### Search over pressure for a target lattice parameter a of NbO2 (I4_1/a)

The question addressed is at which pressure the lattice parameter a of NbO2 (I4_1/a) reaches 13.649 Å, within 0.007 Å. This is answered by PBEsol calculations in CP2K 2026.2. The choice of setting is confined to 0, 1.5, 3 and 6 GPa, as runs cannot be performed anywhere else.

A first run was made at 6 GPa, giving 13.521 Å. It is known that pressure usually shortens the lattice parameters. As the current value is too low, 3 GPa is chosen for the next run, and a value of 13.586 Å is obtained.

The linear estimate based on the last two runs is about 0.1 GPa. Since 0 GPa is the nearest available setting, it was chosen, giving 13.652 Å. The search was completed after three runs: 0 GPa gives 13.652 Å, which meets the target.